Finding the pressure that gives ZrO2 (P4_2/nmc) a chosen static permittivity

What pressure brings the static permittivity of ZrO2 (P4_2/nmc) to 71.36? We accept anything within 2.00 and find it with PBE calculations in VASP 6.6.1. The list of possible settings is short: 0, 2, 4 and 6 GPa. Nothing outside that list can be run.

A first run at 0 GPa gives 92.13. Since the first run sat at one end of the range and its value was already too high, there is only one direction left to go. So we move to 2 GPa, which gives 70.70. That is within the tolerance, and the search stops after two runs. An interpolation between the runs suggests that exactly 71.36 is reached at about 1.94 GPa.